Crystals that contain gallium: search by effective electron mass

Among 14 crystals that contain gallium, one with an effective electron mass of 0.203 mₑ (tolerance 0.010 mₑ) is wanted. Candidates are calculated singly with PBEsol in GPAW. Previous calculations provide the band gap of every candidate, as listed below.

```
candidate	structure	band gap (eV)
Al3GaSb3As	Cm	0.41
Mg2GaAgSe4	Pmn2_1	1.38
NaGaS2	I4/mcm	2.48
AlGa2InSe6	Cm	0.47
ZnBeGaCuS4	I-4	1.86
Al2Ga2SbAs3	R3m	0.33
Al3Ga3In2As8	C2	0.46
RbGa4Tl3Te4Se4	C222	0.73
NaGaS2	I-42d	2.54
GaInSeS	Pm	0.78
NaGaSe2	I-42d	1.74
Ga2Cu2SeS3	C2	0.56
LuAlGa2O6	R3	3.36
Ga2CdS4	spinel	1.39
```

In earlier results for crystals that contain gallium, the effective electron mass is mostly larger where the band gap is larger. The search relies on this within these crystals.

The search begins with Mg2GaAgSe4, whose effective electron mass is 0.137 mₑ. The value falls short. ZnBeGaCuS4, with a larger band gap of 1.86 eV, is tried next and gives 0.217 mₑ. A linear estimate from the last two results points to a band gap near 1.78 eV. The closest remaining candidate is NaGaSe2, at 1.74 eV, with a result of 0.203 mₑ. The search therefore ends here, with this crystal as the one sought.